This section determines the strain along [100] under uniaxial stress that brings the density of NiRuSiGe (Pmn2_1) to 8.27 g/cm³, to within 0.01 g/cm³, using PBEsol as implemented in VASP 6.6.1. Calculations are available only at the settings -3, -2, -1 and 0 %.

Starting at 0 %, the calculation produces 8.15 g/cm³. The value so far is too low. Since stretching a crystal usually lowers its density, the next run used -2 %, which gave 8.23 g/cm³. A straight line fitted to the previous two runs crosses the target at about -3.0 %. The next calculation uses the closest available setting, -3 %, and yields 8.27 g/cm³. Since this value is within the tolerance of the target value, no further runs are needed.

All of the runs described so far are collected in the following table in the order in which they were made.

| strain (%) | density (g/cm³) |
|---|---|
| 0 | 8.15 |
| -2 | 8.23 |
| -3 | 8.27 |